This section describes a search for the pressure at which the calculated minimum direct gap of ZnCdSe2 (P3m1) equals 1.38 eV within 0.01 eV. All runs used r2SCAN as implemented in the unnamed code. Runs are available at 0, 2, 4 and 6 GPa and at no other settings.

The initial setting of 6 GPa results in 1.44 eV. Since the first run was made at an extreme setting and the value obtained was too high, the remaining settings all lie on one side. Of these, 4 GPa is the next, and it gives 1.38 eV. This meets the target within the tolerance, and the search is therefore complete.